# Picking a crystal by maximum gap near the Fermi level among indium-doped crystals

Among 13 indium-doped crystals, I looked for one with a maximum gap near the Fermi level of 1.2 eV, give or take 0.1 eV. Each candidate was calculated separately with GFN1-xTB in tblite.

These are the change in volume per atom values from earlier calculations, one per candidate:

```
candidate  crystal structure                                                               defect  change in volume (%)
BN                  wurtzite                                           In-doped, cell of 72 atoms                   4.0
SiC3                    P3m1                                           In-doped, cell of 36 atoms                   2.2
SiGe2C3                   Cm                                           In-doped, cell of 36 atoms                   0.6
TiO2                P4_2/mnm  In-doped, +1.2% biaxial strain in the (001) plane, cell of 24 atoms                   2.6
Si                  I4_1/amd    In-doped, +1% biaxial strain in the (001) plane, cell of 54 atoms                   0.5
Si2GeN4                   Pm                                           In-doped, cell of 28 atoms                   3.2
WMoS4                  P-6m2   In-doped, −3% biaxial strain in the (0001) plane, cell of 24 atoms                  -1.2
BAs              zinc blende                                           In-doped, cell of 54 atoms                   3.2
GeSiC2                   R3m                                           In-doped, cell of 28 atoms                   1.9
GeC                      R3m                                           In-doped, cell of 30 atoms                   0.9
SiC                   P6_3mc   In-doped, +1% biaxial strain in the (0001) plane, cell of 32 atoms                   1.4
SiGe                   P-6m2                                           In-doped, cell of 36 atoms                   0.4
Si5SnC6                   Cm                                           In-doped, cell of 36 atoms                   1.7
```

What helps here is that, in earlier results for indium-doped crystals, a larger change in volume per atom has mostly come with a larger maximum gap near the Fermi level. So the change in volume per atom can guide which one to check.

First up: In-doped GeSiC2, with a maximum gap near the Fermi level of 0.8 eV.

Too low means going to a larger change in volume per atom. For In-doped SiC3 (change in volume per atom 2.2 %) the result is 1.2 eV.

This one meets the target of 1.2 eV, so the search ends here after two runs.